## Finding a desired band gap among crystals of space group I-4 that contain sulfur

We look among 11 crystals of space group I-4 that contain sulfur for one with a band gap of 1.573 eV, within 0.300 eV. The band gap is calculated for one candidate at a time, with GLLB-SC in GPAW. Before these calculations, all structures had been relaxed with PBE.

We already know the mean atomic mass of all candidates. The table shows it.

```
candidate	mean atomic mass (u)
Ga2HgS4	66.90
BeSO4	17.51
Zn4TeSe2S	72.39
AlGaAu2S4	77.36
MgZnCd2S4	55.34
ZnCdBi4S8	90.73
ZnGa2S4	47.58
InCuGeS4	54.18
ZnSO4	26.91
InPS4	45.67
Cu2ZnSnS4	54.93
```

Earlier results for crystals of space group I-4 that contain sulfur show that a higher mean atomic mass mostly goes with a smaller band gap. This guides the choice.

The first candidate is Ga2HgS4. Its band gap comes out at 2.788 eV. Too high, so a crystal with a higher mean atomic mass is tried: AlGaAu2S4, at 77.36 u, which gives 1.164 eV. By a straight line through the last two points, the target lies near a mean atomic mass of 74.73 u. We take Zn4TeSe2S, with 72.39 u, and obtain 2.080 eV. We report a negative result. Based on the data and the selection rule, the sought crystal should have a mean atomic mass from 72.39 u to 77.36 u. The remaining candidates all lie outside this interval. AlGaAu2S4 came closest, with 1.164 eV.